## Which of the crystals of the Cu3Au type came closest to the wanted maximum zone-centre phonon frequency without LO shift

In this example we had 11 crystals of the Cu3Au type and wanted to find one with a maximum zone-centre phonon frequency without LO shift of 178.88 cm⁻¹, within 7.00 cm⁻¹. We calculated the maximum zone-centre phonon frequency without LO shift with PET-OMat-S in UPET 0.3.1, one candidate at a time.

Before starting, we collected the mean nearest-neighbour distance of every candidate from earlier calculations, as shown in the following table.

\begin{tabular}{lr}
\hline
candidate & mean nearest-neighbour distance (Å) \\
\hline
Fe3Pd & 2.63 \\
FePt3 & 2.76 \\
La3In & 3.59 \\
Mg3Zr & 3.16 \\
NbZn3 & 2.79 \\
FeAu3 & 2.88 \\
La3Al & 3.52 \\
LuAl3 & 2.97 \\
ScIn3 & 3.22 \\
PdPt3 & 2.80 \\
La3Ga & 3.49 \\
\hline
\end{tabular}

Our choice was guided by earlier results for crystals of the Cu3Au type. In those, a larger mean nearest-neighbour distance had mostly come with a lower maximum zone-centre phonon frequency without LO shift. As the first candidate we took La3Ga. The result was 97.97 cm⁻¹. Too low. We moved to a crystal with a smaller mean nearest-neighbour distance and chose Mg3Zr, at 3.16 Å. Its result was 254.61 cm⁻¹. Using a linear estimate from the last two results, we expected the target at a mean nearest-neighbour distance of about 3.32 Å. Among the remaining candidates, ScIn3 was nearest, at 3.22 Å. It gave 174.95 cm⁻¹. This crystal met the target of 178.88 cm⁻¹ within the tolerance, so we stopped.